This report covers a search among 13 point defects in crystals that contain oxygen for a defect formation energy of 5.039 eV within 0.500 eV. Each candidate is calculated separately with PET-OMat-S in UPET 0.3.1.

The candidates and their outward shifts of the neighbours, as obtained in earlier calculations, are listed here.

```
candidate   crystal structure                                                                 defect  mean outward shift of neighbours (Å)
MgZn5O6                    Cm                             Zn vacancy (site 4 of 5), cell of 23 atoms                                  0.17
Ti2SnPb3O9                 Pm                             Pb vacancy (site 3 of 3), cell of 29 atoms                                  0.22
GaInO3                    R32                                    In-on-Ga antisite, cell of 40 atoms                                  0.11
ScGaO3                    R32                                           Sc vacancy, cell of 39 atoms                                  0.23
ZnO               zinc blende                                           Zn vacancy, cell of 31 atoms                                  0.22
AlInCu2O4               P-3m1                                    Cu-on-In antisite, cell of 32 atoms                                 −0.07
La2LuY3O9                  Cm                              Y vacancy (site 2 of 3), cell of 29 atoms                                  0.25
GeSnO4                   Cmmm                                    Ge-on-Sn antisite, cell of 24 atoms                                 −0.10
Na2TaNbO6                  C2                             Na vacancy (site 2 of 2), cell of 29 atoms                                 −0.03
Mg3Zn2O5               I4/mmm                                           Zn vacancy, cell of 49 atoms                                  0.14
SiGeO4                   Cmmm                                    Ge-on-Si antisite, cell of 48 atoms                                  0.08
BaAlBO3F2               P-62c                                           Al vacancy, cell of 47 atoms                                  0.28
BaTiO3                   Cmm2  Ti vacancy, +2.4% biaxial strain in the (110) plane, cell of 29 atoms                                  0.30
```

The choice of candidates follows a trend seen earlier for point defects in crystals that contain oxygen. Where the outward shift of the neighbours is larger, the defect formation energy is mostly higher as well. First candidate: the Zn vacancy in Mg3Zn2O5. Calculated defect formation energy: 3.597 eV. Since the result is below target, the Zn vacancy in MgZn5O6 is chosen for its larger outward shift of the neighbours of 0.17 Å. It gives 5.466 eV. That matches the target of 5.039 eV, so this crystal is the one sought. The search is complete after two runs.